This section determines the pressure for which MgZnCdO3 (Cm) attains a mean nearest-neighbour distance of 1.9839 Å, to within 0.0030 Å, using MACE-MPA-0 calculations in MACE 0.3.16. It should be kept in mind that the runs are restricted to the settings 0, 4, 8 and 12 GPa.

The initial run is made at 0 GPa and gives 2.0304 Å. So far the value is too high. Since pressure usually brings the atoms closer together, the next setting should lie on the side that corrects this, and 8 GPa was chosen. It gave 1.9857 Å. This is within the tolerance, and the search ends here after two runs.